The strain along [100] under uniaxial stress is sought at which the volume per atom of SiGe2Sn3 (Cm) comes to 27.867 Å³, within 0.030 Å³. The volume per atom is calculated with PBEsol in VASP. The admissible settings are -3.6, -2.4, -1.2 and 0 %, and no others.

Run 1 (-2.4 %): 27.491 Å³. Result so far: too low. Known relation: stretching a crystal usually gives it more volume. Next setting accordingly: -1.2 %. Value: 27.675 Å³. Estimate (straight line, last two runs): +0.1 %. Available setting closest to it: 0 %, with 27.867 Å³. The result lies within the tolerance around the target 27.867 Å³. The search stops after three runs.